Tuning the mean nearest-neighbour distance of Mg2Si (antifluorite) by pressure

The mean nearest-neighbour distance of Mg2Si (antifluorite) should come to 2.7143 Å, within 0.0020 Å. The pressure that achieves this is sought with r2SCAN in GPAW 26.7.0. At 0, 1, 2 and 3 GPa a run is possible, and at no other setting.

At 3 GPa, the first result is 2.7021 Å.
The value so far is too low. Since pressure usually brings the atoms closer together, the next setting is 2 GPa. It gives 2.7154 Å.
This lies within the tolerance. Done in two runs.